PBE calculations in CP2K are run one candidate at a time to find which of 9 crystals that contain tin has a band gap of 1.60 eV, within 0.09 eV. For the candidates, earlier calculations provide the mean nearest-neighbour distance listed here.

| candidate | structure | mean nearest-neighbour distance (Å) |
|---|---|---|
| SnTeO4 | Cmmm | 2.14 |
| Ge2SnO6 | C222 | 1.78 |
| MoGeSnC | Pmm2 | 2.19 |
| SnO2 | I-4 | 1.97 |
| Ge3SnTe4 | Cmmm | 3.03 |
| PbSnS2 | Pmm2 | 2.87 |
| ZnSnP2 | I-42d | 2.45 |
| SnPbBiP | R3m | 2.82 |
| Ge7Sn | Cm | 2.52 |

Earlier results for crystals that contain tin show that those with a larger mean nearest-neighbour distance mostly have a smaller band gap, and this guides the choice.

1. For the first candidate, SnO2, the result is 2.24 eV.
2. Too high. Next comes MoGeSnC, whose mean nearest-neighbour distance is larger at 2.19 Å, and it gives 0.00 eV.
3. The last two results, joined by a straight line, suggest a mean nearest-neighbour distance near 2.03 Å. Next is SnTeO4 (2.14 Å), the closest remaining, with 0.48 eV.

Across three runs, the search did not find the wanted crystal. Going by the results and the guiding rule, its mean nearest-neighbour distance ought to be between 1.97 Å and 2.14 Å. None of the untried candidates is in that range. The closest result came from SnO2, at 2.24 eV.